The task is to find the biaxial strain in the (100) plane at which Fe4Ge7Sn (Amm2) has an in-plane stress of -3.19 GPa, within 0.60 GPa. For this, calculations are made with PBEsol in GPAW. Calculations can be run only at the following settings: -2, -1, +1 and +2 %.

The search is started at +2 %, where 5.41 GPa is obtained. A value that is too high has been obtained. As more stretching needs more tensile stress, the next run is made at -1 %. This run yields -2.89 GPa. This is within the tolerance, so the search is complete.